The task is to find the pressure at which NaN3 (R-3m) has a minimum direct gap of 4.83 eV, to within 0.01 eV. Calculations with r2SCAN, performed in GPAW, provide the answer. Each run must use one of the following settings: 0, 1.5, 3 and 6 GPa.

Starting at 1.5 GPa, the value comes out as 4.88 eV.
This is too high. Since a single run does not show in which direction to proceed, a second run is made at 6 GPa. It gives 4.71 eV.
The last two runs suggest, by a linear estimate, a setting of about 2.8 GPa. The closest one available is 3 GPa, and it yields 4.83 eV.
Since this is within the tolerance, the search is complete.